### Biaxial strain in the (0001) plane as a handle on the mean nearest-neighbour distance of Zn3CdO4 (R3m)

Using MACE-MPA-0+D3(BJ) in MACE, we vary the biaxial strain in the (0001) plane for Zn3CdO4 (R3m) until its mean nearest-neighbour distance comes to 2.0114 Å, within 0.0008 Å. Keep in mind that runs can be done only at -1.5, -0.75, 0, +0.75 and +1.5 %.

The first run, at 0 %, gives 2.0042 Å. Because stretching a crystal usually moves its atoms apart, a value that is too low calls for +1.5 % next. This run gives 2.0115 Å. That is close enough to the target of 2.0114 Å, and the search stops.